The aim here is to find, among 10 crystals of four elements, one with an effective electron mass of 0.271 mₑ to within 0.020 mₑ. Each candidate gets its own r2SCAN calculation in VASP, one after the other. All geometries come from an earlier relaxation with PBE.

Here is the band gap of every candidate, as found in earlier calculations.

```
candidate	structure	band gap (eV)
YSc2In2N5	Imm2	1.4
Al3Ga2SbAs4	R3m	0.3
GaInTl2Se4	I-42m	1.0
Mg2SiSnN4	I-4	2.5
HfSnPb2O6	P4/mmm	2.8
MgZn3Cd2O6	Cm	1.0
Sc2AlInN4	Pmmm	1.3
Cs2BiSbO4	C2	2.6
ScAl3In2N6	P3m1	1.1
Na2TaNbO6	R3	3.1
```

Earlier results for crystals of four elements show that those with a larger band gap mostly have a larger effective electron mass. We use this to guide the choice.

The first candidate is YSc2In2N5, and it gives 0.318 mₑ. The result is above the target, so the next pick has a smaller band gap. That is Sc2AlInN4, with 1.3 eV, and it gives 0.317 mₑ. The value is too high, so we went for ScAl3In2N6, which has a smaller band gap of 1.1 eV. It gives 0.279 mₑ. With that, we have found the crystal we wanted, and no further candidates need checking.